Search among crystals of space group R-3m for a given elastic constant C13

This experiment searches 11 crystals of space group R-3m for an elastic constant C13 of 66.2 GPa, with a tolerance of 4.0 GPa. The elastic constant C13 of each candidate is obtained separately with PET-MAD-S 1.6 in UPET. Values of volume per atom from earlier calculations are given for all candidates in the table below.

<table>
<tr><th>candidate</th><th>volume per atom (Å³)</th></tr>
<tr><td>Sr3V2O8</td><td>14.0</td></tr>
<tr><td>Y2Al5N7</td><td>10.0</td></tr>
<tr><td>CdPbS2</td><td>23.3</td></tr>
<tr><td>CdPbTe2</td><td>31.5</td></tr>
<tr><td>Ti2Ta3V2C7</td><td>10.2</td></tr>
<tr><td>ZnPb3Te4</td><td>31.9</td></tr>
<tr><td>TaAlC2</td><td>10.4</td></tr>
<tr><td>KTe2Se6</td><td>34.5</td></tr>
<tr><td>Li4AgBr5</td><td>21.3</td></tr>
<tr><td>HfGe5N8</td><td>10.5</td></tr>
<tr><td>CdPbSe2</td><td>26.1</td></tr>
</table>

Within crystals of space group R-3m, the volume per atom and the elastic constant C13 have so far tended to move in opposite directions, those with a larger volume per atom mostly having a lower elastic constant C13. This informs the selection.

Ti2Ta3V2C7 is calculated first, giving an elastic constant C13 of 154.7 GPa. The result exceeds the target. The next candidate therefore has a larger volume per atom: ZnPb3Te4 (31.9 Å³), which gives 31.7 GPa. A straight line through the last two results puts the target at a volume per atom of about 25.8 Å³. Of the remaining candidates, CdPbSe2 (26.1 Å³) comes nearest, and it gives 42.6 GPa. Joining the two latest results by a straight line places the target near a volume per atom of 13.5 Å³. Sr3V2O8, with 14.0 Å³, is the nearest remaining candidate and yields 66.5 GPa. The crystal sought has thus been found, and the search is complete.